### Searching crystals of space group Cmmm for a target formation energy

Using PBEsol in GPAW, we calculate the formation energy of 13 crystals of space group Cmmm one after another until one reaches -2.45 eV/atom within 0.08 eV/atom. The table below lists the mean nearest-neighbour distance of each candidate from earlier calculations.

<table>
<tr><th>candidate</th><th>mean nearest-neighbour distance (Å)</th></tr>
<tr><td>HfSi</td><td>2.720</td></tr>
<tr><td>Ti3CN2</td><td>2.114</td></tr>
<tr><td>FeSiGe</td><td>2.432</td></tr>
<tr><td>Ag6ICl5</td><td>2.682</td></tr>
<tr><td>HfNb2Pb3O9</td><td>2.181</td></tr>
<tr><td>W2Si3Ge</td><td>2.616</td></tr>
<tr><td>Fe3Co4Pt</td><td>2.431</td></tr>
<tr><td>GePbO4</td><td>1.952</td></tr>
<tr><td>MoTe2O9</td><td>1.894</td></tr>
<tr><td>MoPbS4</td><td>2.416</td></tr>
<tr><td>CsRbPt3S4</td><td>2.628</td></tr>
<tr><td>TiNbAl6</td><td>2.696</td></tr>
<tr><td>Si3GeO8</td><td>1.789</td></tr>
</table>

The choice follows a trend from earlier results for crystals of space group Cmmm: those with a larger mean nearest-neighbour distance mostly show a higher formation energy.

A first calculation for HfNb2Pb3O9 gives -2.21 eV/atom.

To bring the value down, we select Ti3CN2, whose mean nearest-neighbour distance of 2.114 Å is smaller, and obtain -1.60 eV/atom.

Contrary to the rule of thumb, Ti3CN2 lands further from the target, which shows that mean nearest-neighbour distance is not all that counts. The search goes on. Since the result is too high, the next candidate has a smaller mean nearest-neighbour distance. For Si3GeO8 (1.789 Å), we obtain -2.47 eV/atom.

This crystal meets the requirement, and no further candidates need checking.